The goal is a band gap of 4.39 eV for Al2O3 (C2/m), within 0.01 eV. We look for the biaxial strain in the (001) plane that gives it. The runs use PBE in VASP. Nothing between the listed points is computed. The available settings are 0, +0.5, +1 and +1.5 %.

The search begins at 0 %, which gives 4.46 eV. With the extreme setting yielding an excessive value in the first run, the remaining candidates all lie on a single side. The subsequent calculation at +0.5 % returns 4.40 eV. That is close enough to the target. The search took two runs.